Searching crystals that contain tungsten for a target maximum zone-centre phonon frequency without LO shift

Which of 14 crystals that contain tungsten has a maximum zone-centre phonon frequency without LO shift of 304.3 cm⁻¹, within 20.0 cm⁻¹? The maximum zone-centre phonon frequency without LO shift is calculated with HSE06 in the unnamed code, one candidate at a time. Earlier calculations give the volume per atom of each candidate, as listed below.

| candidate | volume per atom (Å³) |
|---|---|
| BaW2O6 (C2/m) | 15.077 |
| AlWN2 (P3m1) | 10.955 |
| ZnWN2 (P6_3/mmc) | 9.761 |
| Ti2WSi2 (P4/mbm) | 14.533 |
| CdWN2 (P6_3/mmc) | 11.134 |
| TaWGe (P4/nmm) | 16.297 |
| WMo3 (Immm) | 15.517 |
| NbWMo2 (F-43m) | 16.006 |
| Ti2NiW (P4/mmm) | 14.677 |
| Ti2InW (P4/mmm) | 17.289 |
| WO3 (ReO3 type) | 13.529 |
| Ca2ZnWO6 (I4/m) | 11.757 |
| V2FeW (Heusler) | 12.907 |
| WMoN2 (P3m1) | 11.541 |

Earlier results for crystals that contain tungsten link volume per atom and maximum zone-centre phonon frequency without LO shift: where the volume per atom is larger, the maximum zone-centre phonon frequency without LO shift is mostly lower. This rule guides the search. The search starts with Ca2ZnWO6, which gives 880.7 cm⁻¹. The result is too high. Next is Ti2InW, whose volume per atom is larger at 17.289 Å³, and it gives 306.3 cm⁻¹. The answer is Ti2InW, with 306.3 cm⁻¹, after two runs.